**Setting the share of Te replaced by S to reach a wanted mean nearest-neighbour distance for MoTe2 (P6_3/mmc)**

The task: find the share of Te replaced by S at which MoTe2 (P6_3/mmc) has a mean nearest-neighbour distance of 2.721 Å, give or take 0.020 Å. Each trial is an r2SCAN+rVV10 calculation run in the unnamed plane-wave code. For this exercise, a calculation can be done at 0, 37.5, 62.5, 87.5 and 100 %, but not in between or beyond these values.

At 62.5 %, the first calculation gives 2.477 Å. Too low so far. To see which way the value moves, we make a second run at 87.5 %, which gives 2.428 Å.

That step was in the wrong direction, so we try 37.5 % instead. It gives 2.534 Å. Still short of the target after a step in the right direction. We try 0 %, further on, and get 2.721 Å. This is within the tolerance, so the search ends here.